Finding the pressure that gives Ni3Ge (Cu3Au type) a target minimum optical phonon frequency

Target: a minimum optical phonon frequency of 172.60 cm⁻¹ ± 0.70 cm⁻¹ for Ni3Ge (Cu3Au type). The setting varied is pressure, and each run is a PBEsol calculation in GPAW. The available settings are limited to 0, 2, 4, 6 and 8 GPa.

A first calculation at 6 GPa returns 183.04 cm⁻¹.

As the result exceeds the target and one run cannot indicate the way to go, a further calculation is done at 2 GPa, with a result of 176.00 cm⁻¹.

From a linear estimate the target should lie at roughly 0.1 GPa. The run is made at 0 GPa, the closest available setting, and returns 172.30 cm⁻¹.

The value is accepted, being within the tolerance, and the search ends.